The target is a c-axis Drude plasma energy of 10.280 eV for Ir (fcc), with a tolerance of 0.060 eV. The setting to be varied is the biaxial strain in the (001) plane. All runs use r2SCAN in the unnamed plane-wave code. Only the settings -3, -1.5, +1.5 and +3 % can be computed. Values between them are not available.

We begin at +3 %. The result is 10.161 eV.

The value from the first run is too low. That run used the outermost setting, so nothing lies further in that direction. We therefore turn to +1.5 %, and obtain 10.452 eV.

The target of 10.280 eV falls between the results of +1.5 % and +3 %, which are adjacent settings. Both miss the tolerance. We therefore report +3 % as the closest, with 10.161 eV. A linear estimate gives about +2.4 % for the target.